# Selecting a crystal by formation energy from crystals of space group R3m

This search looks for a crystal with a formation energy of -0.48 eV/atom, within 0.10 eV/atom, among 14 crystals of space group R3m. Each candidate in turn gets an r2SCAN calculation in the unnamed code. Earlier calculations provide the following values of the volume per atom for the candidates.

```
candidate   volume per atom (Å³)
ScZnAsSe                    25.7
ScAl2B2N5                    9.4
MgZnIN                      17.1
Al4GeC2                     14.3
ZrHf2NbO8                   10.7
ZrTiSiN                     14.1
NaTiO2                      10.6
TiCuO2                      10.1
YSc3InN5                    12.3
Ga5As2P2N                   19.4
TiVC                        12.0
Be3HgTe2S2                  21.3
In2Au2PdSb                  22.6
ZnSe                        22.7
```

Earlier results for crystals of space group R3m show that those with a larger volume per atom mostly have a higher formation energy. This guides the choice of the next candidate.

A calculation on ZrTiSiN opens the search and returns -1.13 eV/atom. Too low, so we turn to MgZnIN, whose volume per atom of 17.1 Å³ is larger. It gives -0.39 eV/atom. This crystal matches the target of -0.48 eV/atom, so no further candidate is needed.